### Screening crystals of space group R3m for a chosen density

Here the question was which of 10 crystals of space group R3m reaches a density of 3.759 g/cm³, to within 0.300 g/cm³. The candidates were done one after another with LDA in SIESTA 5.4.2. The table below gives the mean atomic mass of each candidate, which was known in advance.

| candidate | mean atomic mass (u) |
|---|---|
| Zn2BiBr | 105 |
| FeNi2Pd | 70 |
| Ga3P3H2 | 38 |
| LiInNCl | 43 |
| Si3C2 | 22 |
| TaBiC2 | 103 |
| Mg5Se2S3 | 38 |
| Si6Ge | 34 |
| Ti2Al3PtRu4 | 78 |
| GaInCdO4 | 52 |

Among crystals of space group R3m, a higher mean atomic mass has mostly gone with a higher density in earlier results. I used that to guide the choice. For the first run I took LiInNCl, and the result is 4.804 g/cm³. The value is too high. Going to a lower mean atomic mass leads to Si6Ge at 34 u, which gives 2.830 g/cm³. Too low, so the next choice is a crystal whose mean atomic mass is higher. That is Ga3P3H2, at 38 u, and it comes out at 3.810 g/cm³. This crystal is the answer, since its result is within the tolerance of the target.